Target: elastic constant C13 of 73.1 GPa, tolerance 4.0 GPa, among 13 crystals of space group P6_3/mmc. Elastic constant C13 is computed per candidate, using PET-OMat-S in UPET 0.3.1.

For each candidate, volume per atom is already known from earlier calculations:

| candidate | volume per atom (Å³) |
|---|---|
| CrCoSi | 11.38 |
| CrNiGe | 12.77 |
| MnAl2Si | 13.81 |
| MgCuP | 15.65 |
| MgVN2 | 9.23 |
| SrLi4 | 27.30 |
| InCoNi | 14.02 |
| Ba3NaP | 55.12 |
| AlW2N | 12.92 |
| NbVN2 | 9.87 |
| Zr2RuC | 15.78 |
| Zr2AlN | 16.58 |
| Na2Pt | 21.66 |

Earlier results for crystals of space group P6_3/mmc show that a larger volume per atom mostly comes with a lower elastic constant C13. This guides the choice of candidate.

Starting point Zr2RuC, result 103.1 GPa.

This is too high, so a crystal with a larger volume per atom comes next: Na2Pt, whose volume per atom is 21.66 Å³. It gives 11.3 GPa.

A straight line through the last two results puts the target at a volume per atom of about 17.70 Å³. Closest remaining: Zr2AlN (16.58 Å³), giving 76.9 GPa.

Result for Zr2AlN, 76.9 GPa, satisfies the target of 73.1 GPa after three runs.